Here is the question. At which share of Sr replaced by Mg does the mean nearest-neighbour distance of SrO (rock salt) reach 2.582 Å, within 0.020 Å? We answer it with r2SCAN calculations in VASP 6.6.1. There are runs at 0, 25, 50 and 75 %. Those are the only settings we can use.

The first run is at 25 %. It gives 2.507 Å. This falls short. One run cannot show the direction, so we check 50 %. It gives 2.402 Å.

Draw a straight line through the last two runs. It hits the target at about 7 %. The nearest setting we can use is 0 %, and it gives 2.585 Å. That is close enough to the target. The search took three runs.